## CaMgSi (Pnma): choosing the strain along [001] under uniaxial stress to reach a target mean nearest-neighbour distance

Using PBE in VASP 6.6.1, we look for the strain along [001] under uniaxial stress at which the mean nearest-neighbour distance of CaMgSi (Pnma) equals 2.8672 Å to within 0.0009 Å. Only the settings 0, +0.8, +1.6 and +2.4 % can be computed, and the search is restricted to these values.

Our starting point is 0 %, which gives 2.8604 Å. The result so far is too low, and stretching a crystal usually moves its atoms apart. On that basis the search continues with +1.6 %, which returns 2.8728 Å. Drawing a straight line through the last two results, we expect the target at about +0.88 %. The nearest setting we can use is +0.8 %, and it gives 2.8668 Å. This meets the target of 2.8672 Å within the tolerance, so no further runs are needed.